This report tracks a search: we vary the biaxial strain in the (001) plane for CdAs2 (I4_122) until its density reaches 6.214 g/cm³ within 0.010 g/cm³, calculating with LDA in CP2K. At present the workflow accepts just the settings -3, -2, -1 and 0 %.

At -1 %, the first calculation yields 6.103 g/cm³. The last run leaves the value too low. It is known that stretching a crystal usually lowers its density. Accordingly, the next run takes -3 %, giving 6.242 g/cm³. The next run, at -2 %, lies between -3 % and -1 %, whose results enclose the target. It gives 6.174 g/cm³. The search ends without a match. Settings -3 % and -2 % are neighbours and enclose 6.214 g/cm³, yet both miss the tolerance. Of the two, -3 % gives the closer value, 6.242 g/cm³, and a linear estimate places the target near -2.6 %.